Calculations with PBE in VASP search 9 films that contain carbon for an ionisation energy of 4.219 eV, within 0.100 eV, one candidate at a time. For each candidate, earlier calculations already provide the mean nearest-neighbour distance. The following table summarises these values.

| candidate | crystal structure | film | mean nearest-neighbour distance (Å) |
|---|---|---|---|
| MgC2(001) | I4/mmm | 8.4 Å | 1.57 |
| GePb3C2(11-20) | P3m1 | 8.0 Å | 2.32 |
| K2Ge2CS(11-20) | P3m1 | 7.0 Å | 2.43 |
| TiSiC2(11-20) | P6_3mc | 8.1 Å | 1.89 |
| Si3Pb2C5(100) | C2 | 3.7 Å | 1.87 |
| SrCO3(110) | Pnma | 11.2 Å | 1.53 |
| Ag2CO3(001) | P2_1/m | 10.0 Å | 1.58 |
| CaMgC4(010) | Cm | 3.7 Å | 1.60 |
| Cs2C2SN2O(100) | – | 8 Å, O at the surface | 1.76 |

The search draws on a trend among films that contain carbon: in earlier results, those with a larger mean nearest-neighbour distance mostly show a lower ionisation energy. The search starts with K2Ge2CS(11-20), whose ionisation energy comes out at 1.677 eV. To raise the result, the next candidate is TiSiC2(11-20), whose mean nearest-neighbour distance of 1.89 Å is smaller. It gives 4.235 eV. At 4.235 eV, TiSiC2(11-20) lies close enough to 4.219 eV, and two runs complete the search.